# The strain along [010] under uniaxial stress that gives W4TeSe4S3 (Cm) a chosen transverse strain

The task is to find a strain along [010] under uniaxial stress for W4TeSe4S3 (Cm). At that strain along [010] under uniaxial stress, the transverse strain should be 0.232 %, within 0.030 %. Calculations with rev-vdW-DF2 in VASP 6.6.1 answer this. The settings at which a calculation may be performed are restricted to -1.6, -0.8, +0.8 and +1.6 %.

The search begins at -1.6 %. There the value is 0.289 %. So far the result was too high. It is known that a crystal that is stretched in one direction usually shrinks across it. That pointed to +0.8 % as the next setting. The run gave -0.146 %.

The results at -1.6 % and +0.8 % bracket the target. A run at -0.8 % lies in between. It gives 0.145 %. Result: no setting fits. The neighbours -1.6 % and -0.8 % straddle the target of 0.232 %. Both miss it by more than the tolerance. The closer value is 0.289 %, for -1.6 %. A straight line between the two results reaches the target at about -1.28 %.

The next table gathers the runs. Each row is one run, in the order it was made.

| strain (%) | transverse strain (%) |
|---|---|
| -1.6 | 0.289 |
| 0.8 | -0.146 |
| -0.8 | 0.145 |